Among 13 crystals that contain oxygen, find one with a density of 6.74 g/cm³ (tolerance 0.10 g/cm³). Calculations: PBEsol+D3 in SIESTA, one candidate per run. The table gives the mean atomic mass, known beforehand for all candidates.

| candidate | structure | mean atomic mass (u) |
|---|---|---|
| Mg5ZnO6 | C2/m | 24 |
| MgGaInO4 | R3m | 39 |
| Ca3SiO | Imma | 33 |
| LiIO4 | I4_1/a | 33 |
| Zn2CdO3 | Cmc2_1 | 49 |
| Mg2ZnCdO4 | Pm | 36 |
| SrBiIO2 | Cmcm | 91 |
| MgZnO2 | R-3m | 30 |
| ZnO | rock salt | 41 |
| KLaSn2O6 | Fm-3m | 51 |
| Ca3GeO | Pm-3m | 42 |
| CdSnO2 | P4mm | 66 |
| MgCd7O8 | R3m | 59 |

Going by past results for crystals that contain oxygen, those with a higher mean atomic mass mostly show a higher density, and the candidate is chosen accordingly. MgZnO2 goes first and gives a density of 5.38 g/cm³. As the value fell short of the target, KLaSn2O6, whose mean atomic mass is higher at 51 u, was calculated next and gave 6.31 g/cm³. By a linear estimate the target needs a mean atomic mass of about 61 u. I ran MgCd7O8 (59 u), the nearest remaining, and got 6.32 g/cm³. Fell short. Next, CdSnO2, whose mean atomic mass is higher at 66 u, gives 6.74 g/cm³. That is the one, so no further candidates need to be checked.